Target: a transverse speed of sound of 2.570 km/s, within 0.080 km/s, from a pool of 13 crystals that contain indium. Each run covers one candidate, using PET-OMAD-S+D3(BJ) in UPET 0.3.1.

Known values of the volume per atom, taken from earlier calculations, are given for all candidates in the table.

| candidate | volume per atom (Å³) |
|---|---|
| Ga4InP5 (I-4m2) | 20.52 |
| LiInW2O8 (P2) | 11.35 |
| Al2In3As5 (Imm2) | 25.14 |
| In2AsP (P-4m2) | 25.99 |
| Na2Li2VInO6 (Cm) | 13.76 |
| NaSrIn3P4 (P-43m) | 26.27 |
| AlIn2Sb3 (C222_1) | 31.47 |
| ScIn2N3 (Cmc2_1) | 14.74 |
| Al2InSbAs2 (I-4m2) | 25.82 |
| Sc2Al3InN6 (Amm2) | 9.89 |
| GaIn2AsN2 (Imm2) | 17.01 |
| GaIn2Sb2As (Imm2) | 29.22 |
| Sc2GaIn2N5 (R3m) | 11.11 |

Among crystals that contain indium, a larger volume per atom has mostly gone with a lower transverse speed of sound in earlier results, and the search uses this as a guide.

A first run on ScIn2N3 yields 2.672 km/s. Above target, so we choose a larger volume per atom. GaIn2AsN2 (17.01 Å³) gives 2.564 km/s. That matches the target of 2.570 km/s, and the search among crystals stops here.